Here we ask which of 8 crystals of two elements comes within 0.06 of an electronic permittivity of 12.05. Calculations with r2SCAN+D4 in the unnamed plane-wave code are run for one candidate after another. For the geometry, we relied on structures that had already been relaxed with r2SCAN.

From earlier calculations, we already know the minimum direct gap of each candidate. The table below lists these values.

| candidate | minimum direct gap (eV) |
|---|---|
| ZnS (P6_3mc) | 2.7 |
| Lu2O3 (C2/m) | 4.4 |
| Ga2S3 (Cc) | 2.3 |
| ZnS (R3m) | 2.8 |
| Ga2O3 (R-3c) | 3.8 |
| Ga2Te5 (I4/m) | 1.4 |
| Al2O3 (C2/m) | 5.9 |
| CdS (R3m) | 1.6 |

Among crystals of two elements, a larger minimum direct gap usually goes with a lower electronic permittivity, according to earlier results. This helps us decide which candidate to try next.

1. First up is CdS. Its electronic permittivity is 5.45.
2. The value lies below the target, so we turn to Ga2Te5, whose minimum direct gap of 1.4 eV is smaller. It comes out at 12.08.

With that, this crystal meets the target of 12.05, and no further candidates need checking.